Which of 13 crystals of three elements has an elastic constant C11 of 431 GPa, within 10 GPa? We calculate the elastic constant C11 with PET-OMat-S in UPET, one candidate at a time. For each candidate, the volume per atom is already known from earlier calculations. The values are collected in the following table.

```
candidate  structure  volume per atom (Å³)
Pt2NCl         P-4m2                 15.77
ZrTiN2        P4/mmm                 11.02
Cd4SnSe5      I4/mmm                 24.50
GaTlBi2         P3m1                 38.39
YMnGa         P4/nmm                 19.77
Li6SeS2       I4/mmm                 16.26
TaRu3Si2      P4/mmm                 13.70
RuMoSi         P-62m                 14.15
Nb2SiC          R-3m                 14.40
YGaN2           R-3m                 12.22
BaCuGe3         I4mm                 21.84
Lu2Al8Co      P4/mmm                 17.46
Hf4Co3Ni       Im-3m                 15.74
```

When choosing among crystals of three elements, it helps that a larger volume per atom has mostly gone with a lower elastic constant C11 in earlier results for such crystals. We let this guide the search. The first candidate is Pt2NCl, and its elastic constant C11 comes out at 173 GPa. We are too low, which points to a crystal with a smaller volume per atom. With 11.02 Å³, ZrTiN2 fits, and it gives 426 GPa. This crystal matches the target of 431 GPa, so the search ends after two runs.